A wanted strain normal to the plane for LiCd5O3F5 (R3m): finding the right biaxial strain in the (0001) plane

For LiCd5O3F5 (R3m), a strain normal to the plane of -0.572 % is wanted, with a tolerance of 0.100 %. The biaxial strain in the (0001) plane is changed from run to run, and the strain normal to the plane is calculated each time with PBEsol in Quantum ESPRESSO 7.5. It should be kept in mind that runs are possible at -1, -0.5, +0.5 and +1 % and at no other settings.

A value of -1.103 % is found in the first run, which is made at +1 %. The result obtained so far is too low. This can be corrected by using the fact that a crystal that is stretched in a plane usually gets thinner across it. On that basis -0.5 % is chosen, giving 0.566 %.

By a linear estimate through the last two points, about +0.52 % would be needed. The run is therefore made at +0.5 %, the nearest available setting, and gives -0.555 %. The required accuracy has been reached, and the search is finished with three runs.